The 9 crystals that contain iodine considered here are calculated one at a time with r2SCAN+D4 in the unnamed code, until one gives a band gap of 2.69 eV within 0.10 eV. The mean atomic mass of each candidate is already known and is listed below.

| candidate | structure | mean atomic mass (u) |
|---|---|---|
| KI | CsCl type | 83.00 |
| CsSnI3 | cubic perovskite | 126.46 |
| CsPbI3 | cubic perovskite | 144.16 |
| BeI2 | Ibam | 87.60 |
| NiI2 | R-3m | 104.16 |
| NH4I | P4/nmm | 24.16 |
| TlI | CsCl type | 165.64 |
| NaIO3 | Pnma | 39.58 |
| LiI | rock salt | 66.92 |

In earlier results for crystals that contain iodine, those with a higher mean atomic mass have mostly shown a smaller band gap. The search makes use of this.

1. The search begins with CsSnI3, which gives 0.39 eV.
2. With the result below the target, LiI follows, having a mean atomic mass of 66.92 u, which is lower. Its result is 5.01 eV.
3. A linear estimate from the last two results places the target near a mean atomic mass of 96.82 u. The closest remaining candidate is NiI2, at 104.16 u, which yields 0.99 eV.
4. A straight line through the last two results puts the target at a mean atomic mass of about 88.41 u. Of the candidates left, BeI2 comes nearest (87.60 u), and it gives 4.33 eV.

The mean atomic mass of the wanted crystal should lie between 87.60 u and 104.16 u, on the evidence of the results so far and the rule behind the search. No untried candidate is to be found there, so the search stopped after four runs. The nearest result was 4.33 eV, for BeI2.